# Searching bismuth-doped crystals that contain carbon for a target substitution energy

Search among 12 bismuth-doped crystals that contain carbon for a substitution energy of 0.659 eV within 0.100 eV, calculating one candidate at a time with PBE in GPAW.

The distance to the site's neighbours of each candidate is known from earlier calculations.

| candidate | crystal structure | defect | mean distance to neighbours (Å) |
|---|---|---|---|
| TaSiC2 | P3m1 | Bi-doped, cell of 36 atoms | 2.30 |
| Si4SnC5 | P3m1 | Bi-doped, cell of 40 atoms | 2.25 |
| SnGeSiC | R3m | Bi-doped, cell of 32 atoms | 2.63 |
| GeSn2C | P3m1 | Bi-doped, cell of 36 atoms | 2.85 |
| Si3GeC2 | I-4m2 | Bi-doped, cell of 30 atoms | 2.46 |
| Si5SnC6 | Cm | Bi-doped, cell of 48 atoms | 2.19 |
| Ca3TeC | Pm-3m | Bi-doped, cell of 35 atoms | 3.52 |
| ZrSiC2 | P6_3mc | Bi-doped, cell of 32 atoms | 2.26 |
| SiGe4C5 | Cm | Bi-doped, cell of 30 atoms | 2.30 |
| Si5GeSnC5 | P3m1 | Bi-doped, cell of 48 atoms | 2.26 |
| Si4Ge3C | P-43m | Bi-doped, cell of 32 atoms | 2.59 |
| Si2GeSnC2 | I-4m2 | Bi-doped, cell of 30 atoms | 2.30 |

In earlier results for bismuth-doped crystals that contain carbon, the substitution energy is mostly lower when the distance to the site's neighbours is larger. This is used to pick candidates.

1. Bi-doped Si5SnC6 first: 2.825 eV.
2. To bring the result down, Bi-doped GeSn2C was tried, having a larger distance to the site's neighbours of 2.85 Å. It gives 1.118 eV.
3. The result is too high, so Bi-doped Ca3TeC follows, its distance to the site's neighbours larger at 3.52 Å. Result 0.632 eV.

It is within tolerance, so this is the crystal sought.